**Tuning the mean nearest-neighbour distance of Ge2Pb3Se5 (R-3m): a search over pressure**

The mean nearest-neighbour distance of Ge2Pb3Se5 (R-3m) is calculated at several values of pressure with PBEsol in Quantum ESPRESSO 7.5, until it reaches 2.8943 Å to within 0.0020 Å. Runs can be carried out at 0, 0.5, 1, 1.5 and 2 GPa, and nowhere in between.

Starting at 0 GPa, the result is 2.9026 Å. At this stage the result is too high. It is known that pressure usually brings the atoms closer together, so the search moved to 1 GPa, which gave 2.8863 Å. A straight line through the last two runs reaches the target at about 0.51 GPa. The nearest available setting is 0.5 GPa, which gives 2.8942 Å. As this is within the tolerance around the target, the search ends.